# Searching among crystals that contain hafnium for a wanted density

Using LDA in VASP 6.6.1, we calculate the density of one candidate at a time, looking among 13 crystals that contain hafnium for one that gives 5.903 g/cm³ within 0.200 g/cm³. Each candidate's mean atomic mass is known in advance and appears in the table.

```
candidate	structure	mean atomic mass (u)
BaCaHf2O6	I-42m	63.0
Zr3HfO8	C222	48.3
Hf3TiC4	R-3m	78.9
Sr2HfRuO6	P4/mbm	55.1
HfTiO4	I4_1/a	48.4
HfNb2CN2	P3m1	67.4
Hf2TaNbCN3	P4mm	85.6
HfGe3Sn4N8	Pm	61.5
Hf3TiO8	I-42m	59.3
Hf3NbO8	P-4m2	63.0
HfSnSe2S2	Pm	86.5
HfSnO4	P2_1/m	60.2
Hf3Cu4Ge2	P-62m	103.9
```

A useful pattern from earlier results: among crystals that contain hafnium, a higher mean atomic mass mostly comes with a higher density. We will use this as a guide. Starting with HfTiO4, we get a density of 7.899 g/cm³. We are above the target, so we go to Zr3HfO8, whose mean atomic mass of 48.3 u is lower. This gives 5.797 g/cm³. This is within the tolerance of the target, so this crystal is the one we were looking for.